**Searching crystals that contain gallium for a target estimated Vickers hardness**

The task is to find, among 8 crystals that contain gallium, one with an estimated Vickers hardness of 6.2 GPa (within 0.1 GPa). Candidates are calculated one by one using PET-OMat-S+D3(BJ) in UPET. Earlier calculations give the formation energy for each candidate:

```json
[
  {"candidate": "AlGa2In3As6 (P1)", "formation energy (eV/atom)": -0.237},
  {"candidate": "Al2Ga5InP8 (Cm)", "formation energy (eV/atom)": -0.404},
  {"candidate": "Ga3AsP2 (Imm2)", "formation energy (eV/atom)": -0.363},
  {"candidate": "AlGaInSb3 (Pm)", "formation energy (eV/atom)": -0.046},
  {"candidate": "Al4GaAs4P (R3m)", "formation energy (eV/atom)": -0.414},
  {"candidate": "Al2Ga4Sb3As3 (P3m1)", "formation energy (eV/atom)": -0.185},
  {"candidate": "Al6GaAs7 (I-4m2)", "formation energy (eV/atom)": -0.392},
  {"candidate": "AlGa4InAs6 (R3)", "formation energy (eV/atom)": -0.276}
]
```

Among crystals that contain gallium, a higher formation energy has mostly gone with a lower estimated Vickers hardness in earlier results. That guides the choice here.

The search opens with AlGa4InAs6, whose estimated Vickers hardness is 5.4 GPa. The value falls short, so we pick Al6GaAs7, with a lower formation energy of −0.392 eV/atom. Its result is 6.0 GPa. Since the result is too low, we turn to Al4GaAs4P, which has a lower formation energy (−0.414 eV/atom). It gives 6.2 GPa. Found it after three runs. The search ends.